**Adjustment of biaxial strain in the (100) plane to reach a target volume per atom in TiSi (Cmmm)**

Calculations with PBEsol in SIESTA 5.4.2 are used to find the biaxial strain in the (100) plane at which the volume per atom of TiSi (Cmmm) comes to 14.127 Å³, to within 0.010 Å³. Calculations are available only at -0.5, 0, +0.5 and +1 %.

Initially, a run is made at 0 %. It returns 14.202 Å³.

So far the result is too high. It is known that stretching a crystal usually gives it more volume. The search therefore moves to -0.5 %, and the result there is 14.129 Å³. The value is thus close enough to the target of 14.127 Å³, and the search concludes.